### Finding the share of Co replaced by Ir that gives CoSn (P6/mmm) the wanted formation energy

The goal is a formation energy of -0.136 eV/atom, within 0.003 eV/atom, for CoSn (P6/mmm). The setting to adjust is the share of Co replaced by Ir, and each run uses PET-OMat-S in UPET. You may choose from 0, 33.3, 66.7 and 100 %, and no other settings are possible.

We start at 0 % and obtain -0.092 eV/atom. Since the starting setting was an extreme one and its result came out too high, the search can only move in one direction. Trying 66.7 % gives -0.143 eV/atom.

Between 0 % and 66.7 % the target must be crossed, so we run at 33.3 % and obtain -0.126 eV/atom. No setting meets the tolerance. The target of -0.136 eV/atom lies between the results for 33.3 % and 66.7 %, two neighbouring settings, but neither is close enough. The closer one is 66.7 %, with -0.143 eV/atom. A straight line between the two results reaches -0.136 eV/atom at about 53 %.

The table below lists every run described above, in the order in which they were made.

| share replaced (%) | formation energy (eV/atom) |
|---|---|
| 0 | -0.092 |
| 66.7 | -0.143 |
| 33.3 | -0.126 |